## Choosing the pressure that gives BaAl4 (I4/mmm) a wanted minimum optical phonon frequency

We look for the pressure at which BaAl4 (I4/mmm) has a minimum optical phonon frequency of 86.41 cm⁻¹. A deviation of up to 0.70 cm⁻¹ is accepted. The calculations use PET-OMat-S in UPET. Runs can be carried out at 0, 2, 4 and 6 GPa and at no other settings.

The search starts at 0 GPa. The result is 78.97 cm⁻¹. The first run was made at a setting at one end of the range, and its value was too low, so only settings on one side remain. The next run therefore uses 2 GPa, which gives 81.63 cm⁻¹. By a linear estimate, the target lies at about 5.6 GPa. We take the nearest available setting, 6 GPa. The result is 93.59 cm⁻¹. A linear estimate from the last two runs puts the target near 3.6 GPa. The closest setting that can be used is 4 GPa. The run there gives 86.84 cm⁻¹. The result falls inside the tolerance. The search is complete.